## Which of the crystals of three elements has the wanted minimum optical phonon frequency

Task: among 13 crystals of three elements, find one with a minimum optical phonon frequency of 108.34 cm⁻¹, within 3.00 cm⁻¹. The minimum optical phonon frequency is calculated one candidate at a time with SevenNet-0 in SevenNet. Candidates and their bulk modulus, from earlier calculations:

| candidate | structure | bulk modulus (GPa) |
|---|---|---|
| Ga2In3P5 | R3m | 60.3 |
| ScAlO3 | R3c | 184.1 |
| Ge4Sn3Pb | Amm2 | 41.5 |
| Zn3Cu2O5 | R3m | 126.8 |
| LuTaS4 | P-4m2 | 111.2 |
| NiCu2Ag | Cm | 134.0 |
| ThCs2F6 | P-62m | 40.2 |
| NbW2Mo | P2/m | 262.4 |
| SrZrC4 | C2/m | 98.4 |
| YCo4Ni | P-6m2 | 147.6 |
| Li7AgO4 | Cm | 64.7 |
| ScInN2 | Pmmn | 165.3 |
| Cu2AgPt | C2/m | 137.5 |

Among crystals of three elements, those with a higher bulk modulus mostly have a higher minimum optical phonon frequency, according to earlier results. The choice follows that.

1. Starting with YCo4Ni gives 84.57 cm⁻¹.
2. Below target, so ScInN2 is chosen for its higher bulk modulus of 165.3 GPa. It yields 107.43 cm⁻¹.

That matches 108.34 cm⁻¹ within the tolerance, so this is the crystal.